The aim of this part of the work was to locate the biaxial strain in the (001) plane for which the maximum zone-centre phonon frequency without LO shift of La2Ti2O7 (Fd-3m) equals 713.6 cm⁻¹ within a tolerance of 1.0 cm⁻¹. The calculations were carried out with r2SCAN in the unnamed code. Since runs are possible only at -1, 0, +1 and +2 %, the answer is restricted to these values.

Starting at 0 %, we obtain 716.4 cm⁻¹. Being too high, this result called for a second run to establish the direction of change. At +1 %, we obtain 713.8 cm⁻¹. The result is thus within the tolerance, and the search concluded after two runs in total.